Finding the biaxial strain in the (11-20) plane that gives AlN (wurtzite) the wanted isotopically pure lattice thermal conductivity at 300 K

To find out which biaxial strain in the (11-20) plane brought the isotopically pure lattice thermal conductivity at 300 K of AlN (wurtzite) to 348.48 W/(m K) (within 2.00 W/(m K)), I did a series of calculations in the unnamed plane-wave code with r2SCAN. I was limited to runs at -2.25, -1.5, -0.75 and 0 %, so no intermediate settings were tried.

The starting point was 0 %, and the run there gave 334.71 W/(m K).

The result from the first run, made at an end setting, was too low. Because no setting existed past that end, the search could only continue in one direction, and -1.5 % gave 365.27 W/(m K).

A straight line through the last two runs reached the target at about -0.68 %. The nearest available setting was -0.75 %, which gave 348.89 W/(m K).

The result was within the tolerance, which ended the search after three runs.

Here are all the runs described above, in the order I ran them:

\begin{tabular}{lr}
\hline
strain (\%) & lattice thermal conductivity at 300 K, single isotopes (W/(m K)) \\
\hline
0 & 334.71 \\
-1.5 & 365.27 \\
-0.75 & 348.89 \\
\hline
\end{tabular}